Control of lattice parameter c in Hf3Nb2N5 (R-3m) by pressure

Using PBEsol in VASP, runs at several settings of the pressure are made until the lattice parameter c of Hf3Nb2N5 (R-3m) lies within 0.0200 Å of 38.1318 Å. The available settings are limited to 0, 3, 6 and 12 GPa.

A first calculation at 0 GPa gives 38.6011 Å. The value so far is too high. Since pressure usually shortens the lattice parameters, the next setting is 3 GPa, which gives 38.4774 Å. A straight line through the last two runs reaches the target at about 11.4 GPa. The nearest available setting is 12 GPa, which gives 38.1445 Å. The result lies within the tolerance, so the search stops here.